### Screening of crystals of space group Cm for a given band gap

We ask which of 13 crystals of space group Cm has a band gap of 0.974 eV, within 0.090 eV. We compute the band gap for one candidate at a time with PBE in ABINIT. Each candidate is listed with its known mean atomic mass.

```
candidate    mean atomic mass (u)
GeSnTe2                       112
Al3In4BN8                      41
ScGaIn2N4                      50
AlIn2AsP2                      66
GaIn3As2P2                     78
AlGa4P5                        46
Mg2Cd6Se5S3                    76
AlGa5P6                        47
Al5InN6                        28
Mg3ZnS4                        33
AlIn3P4                        62
AlGa2P2N                       40
ZnCd3S4                        66
```

Previous results on crystals of space group Cm indicate that the band gap is mostly smaller where the mean atomic mass is higher. The search relies on this trend.

The search begins with AlGa5P6. Its band gap is 1.634 eV.

The result is too high. We therefore pick a crystal with a higher mean atomic mass: AlIn2AsP2, at 66 u. It gives 0.713 eV.

A linear estimate from the last two results suggests a mean atomic mass near 61 u. The closest remaining candidate is AlIn3P4, with 62 u. Its result is 0.991 eV.

This crystal is therefore the one sought, and the search ends.